Finding the biaxial strain in the (111) plane that gives Sn (diamond) a target density

Which biaxial strain in the (111) plane gives Sn (diamond) a density of 5.403 g/cm³, to within 0.010 g/cm³? Runs with r2SCAN in VASP 6.6.1 settle the question. Only the settings -1, 0, +1 and +2 % are available for runs.

At 0 %, the first calculation yields 5.565 g/cm³. The current value is too high. From physics we know that stretching a crystal usually lowers its density, so +2 % is the sensible next choice. It yields 5.409 g/cm³. The value is within the tolerance, and the search ends after two runs.